The question was which of 13 crystals that contain zinc had a minimum direct gap of 0.824 eV, within 0.080 eV. The minimum direct gap was calculated for one candidate at a time with r2SCAN+D4 in VASP. The calculations used structures previously relaxed with PBE. For all candidates, the mean atomic mass was known beforehand:

```
candidate   structure  mean atomic mass (u)
MgZnO2           R-3m                  30.4
MgZnO2           P3m1                  30.4
Mg3ZnO4          P3m1                  25.3
Zn4HgTeSe4       Imm2                  90.6
Ca2ZnCdO4      P4/mmm                  40.2
Zn7Se5S2          R3m                  65.5
Zn4Hg4SeS7       P3m1                  85.5
Zn5Te2SeS2      I-4m2                  72.5
ZnHgC2O6          R-3                  38.6
Mg3Zn5O8           Pm                  33.0
MgZn6O7          Imm2                  37.8
MgZn4SeS4         R3m                  49.3
MgZn3O4          Amm2                  35.6
```

Among crystals that contain zinc, a higher mean atomic mass had mostly gone with a smaller minimum direct gap in earlier results. The choice was guided by this. First, Zn5Te2SeS2 was taken, giving a minimum direct gap of 1.403 eV. The result was too high, so a crystal with a higher mean atomic mass was taken next: Zn4HgTeSe4, whose mean atomic mass is 90.6 u. It gave 0.802 eV. After two runs, Zn4HgTeSe4 gave 0.802 eV, which met the target.